The task is to find the pressure at which the change in volume per atom of YInN2 (P-3m1) reaches −2.321 %, within 0.200 %. This is determined by calculations with PBEsol in VASP. Permitted settings for the runs: 2, 4, 6 and 8 GPa.

A first calculation at 8 GPa yields −4.148 %.

Starting from an end setting gave a result that is too low. The search therefore proceeds in the one direction left open, to 6 GPa, where the result is −3.197 %.

The linear estimate is 4.2 GPa. The next run is therefore at 4 GPa, and it gives −2.185 %.

This meets the target of −2.321 % within the tolerance, and the search stops here.